For Ge4Se3S (Pm) I wanted the biaxial strain in the (001) plane at which the density reaches 5.30 g/cm³, within 0.01 g/cm³. I searched for it with rev-vdW-DF2 calculations in VASP 6.6.1. The settings are limited to -2.4, -1.6, -0.8 and 0 %, so any run has to use one of them.

The first run, at -0.8 %, gave 5.16 g/cm³.

The value so far is too low. Since stretching a crystal usually lowers its density, I moved to -2.4 %, which gave 5.30 g/cm³.

Since this lies within the tolerance, no further runs were needed. The search took two runs in total.